# Finding the pressure that gives Si7Ge3 (Imm2) the wanted minimum direct gap

Task: find the pressure at which the minimum direct gap of Si7Ge3 (Imm2) reaches 0.285 eV, within 0.005 eV. We answer this with LDA calculations in CP2K. Only the settings 0, 2, 4 and 6 GPa can be used for the runs.

At 0 GPa, the first run gives 0.388 eV. Our first run took an end setting. The value came out too high. So we can only move in one direction. We try 2 GPa and get 0.354 eV. A straight line through the last two points crosses the target near 6.1 GPa. The closest setting we can run is 6 GPa. It gives 0.288 eV. This is within the tolerance, so the search ends.